To locate the biaxial strain in the (001) plane at which ZrW2MoN4 (P2/m) attains a volume per atom of 10.051 Å³ within 0.020 Å³, we performed PBEsol calculations in VASP at several settings. Only the settings -3, -2, -1 and 0 % are admissible in the runs, which means that the search proceeds over these values alone.

At 0 %, the starting point of the search, the result is 10.358 Å³. As the current result is too high and stretching a crystal usually gives it more volume, the search continues on the side this indicates, with -2 %. That run gives 10.049 Å³. That is close enough to the target, so the search stops at this point, having taken two runs. An interpolation between the calculated points indicates that the value would equal 10.051 Å³ at roughly -1.99 %.